Among 9 crystals that contain chlorine, we are looking for one whose effective hole mass is 1.781 mₑ, to within 0.050 mₑ. Each candidate is calculated in turn with r2SCAN in VASP. The table below gives the minimum direct gap for each candidate, taken from earlier calculations.

```
candidate   structure  minimum direct gap (eV)
CsInCl2          Cmcm                     1.75
Na3BrCl2        P-6m2                     4.70
Cd2AgCCl       P4/mmm                     1.04
NaAsNCl           R3m                     2.05
Cs2NaSbCl6      Fm-3m                     3.57
K2BrCl           C2/m                     5.26
LiScAg2Cl6      Fm-3m                     2.28
Cd4CCl4        I4/mmm                     1.35
Cs2LiScCl6       R-3m                     4.29
```

Earlier results for crystals that contain chlorine show that those with a larger minimum direct gap mostly have a larger effective hole mass as well. We use this to guide the choice among the candidates.

The first candidate is Cd2AgCCl, and its effective hole mass comes out at 0.445 mₑ.

The result is below the target. We therefore move to a larger minimum direct gap and try Na3BrCl2 (4.70 eV), which gives 1.121 mₑ.

The value lies below the target, so we turn to K2BrCl, whose minimum direct gap of 5.26 eV is larger. It comes out at 1.751 mₑ.

With that, this crystal meets the target of 1.781 mₑ, and no further candidates need checking.